Calculations with PBEsol in VASP are used to find the thickness of a film with (100) faces at which the density of states near the Fermi level of Cu2Sb (P4/nmm) comes to 0.76 states/eV per atom, within 0.02 states/eV per atom. The available runs cover 4, 5.9, 7.9 and 9.9 Å and nothing in between.

The search opens at 5.9 Å, where the result is 0.59 states/eV per atom. To see which way the value moves after a first result that is too low, we add a run at 9.9 Å and obtain 0.29 states/eV per atom. Since the result moved away from the target, the next run is at 4 Å, on the opposite side. It returns 0.77 states/eV per atom. With the target reached within the tolerance, no further runs are needed. In total the search took three runs.

All of the runs discussed above are gathered here in the order they were performed.

\begin{tabular}{lr}
\hline
thickness (Å) & DOS within 0.2 eV of the Fermi level (states/eV per atom) \\
\hline
5.9 & 0.59 \\
9.9 & 0.29 \\
4 & 0.77 \\
\hline
\end{tabular}